At what biaxial strain in the (001) plane does the maximum zone-centre phonon frequency without LO shift of Si (diamond) come to 527 cm⁻¹, within 1 cm⁻¹? This is settled by calculations with r2SCAN+rVV10 in VASP. No settings other than -2.4, -1.6, -0.8 and 0 % were accessible to the calculations.

The initial run at −1.6 % yields 533 cm⁻¹.

With the value too high and only one run so far, a second run at −2.4 % is needed. It yields 539 cm⁻¹.

Drawn through the last two runs, a straight line meets the target at about −0.80 %. The next run is at −0.8 %, the nearest setting, and gives 526 cm⁻¹.

This lies within the tolerance, and the search ends after three runs.